For BaZrO3 (cubic perovskite), which biaxial strain in the (001) plane brings the mean nearest-neighbour distance to 2.2857 Å, give or take 0.0030 Å? We find out by running AM05 in SIESTA. Keep in mind that the runs are limited to -3, -1.5, 0, +1.5 and +3 %.

Our first calculation is at 0 %, and it gives 2.2687 Å.

So far the result is too low. We know that stretching a crystal usually moves its atoms apart. That points us to +1.5 %, and this run gives 2.2775 Å.

The last two runs, joined by a straight line, point to roughly +2.9 %. We take +3 %, the nearest option, which gives 2.2874 Å.

This is within the tolerance, and no further runs are needed.

For reference, every run from this section is collected in the following table, from first to last.

| strain (%) | mean nearest-neighbour distance (Å) |
|---|---|
| 0 | 2.2687 |
| 1.5 | 2.2775 |
| 3 | 2.2874 |